Screening crystals that contain indium by formation energy

The question is which of 14 crystals that contain indium has a formation energy of -0.347 eV/atom, within 0.060 eV/atom. We calculate the formation energy one candidate at a time with r2SCAN in VASP 6.6.1. The table gives the mean atomic mass of each candidate, which is known in advance.

| candidate | structure | mean atomic mass (u) |
|---|---|---|
| Y3InO6 | Pc | 47.8 |
| In2CdSnO6 | P-6m2 | 55.7 |
| AlGaIn2P4 | R3m | 56.3 |
| GaIn2N3 | P3m1 | 56.9 |
| GaIn4Sb4As | Cm | 109.1 |
| Ga2In3Sb4As | R3m | 104.6 |
| La2Sc2Ga2InN7 | Imm2 | 51.4 |
| Sc3In2N5 | R3m | 43.5 |
| Li2InPb | P6_3/mmc | 84.0 |
| ZnInGe | half-Heusler | 84.3 |
| ZrTaInC | P-6m2 | 99.8 |
| AlIn3Sb3N | R3m | 93.8 |
| Al2Ga3InAs6 | Cm | 69.0 |
| InFe6Si | R-3m | 59.7 |

The choice is guided by earlier results for crystals that contain indium, where a higher mean atomic mass usually came with a higher formation energy.

1. First up is AlGaIn2P4, with a formation energy of -0.467 eV/atom.
2. We fell short, so the next pick has a higher mean atomic mass. That is InFe6Si, with 59.7 u, giving 0.000 eV/atom.
3. The result is above target, so a lower mean atomic mass is called for. GaIn2N3 has 56.9 u and comes out at -0.230 eV/atom.

That wraps up the search. Going by the results so far and the rule we used to guide it, the crystal we want should have a mean atomic mass between 56.3 u and 56.9 u, but none of the untried candidates falls in that range. The closest result was GaIn2N3's, at -0.230 eV/atom.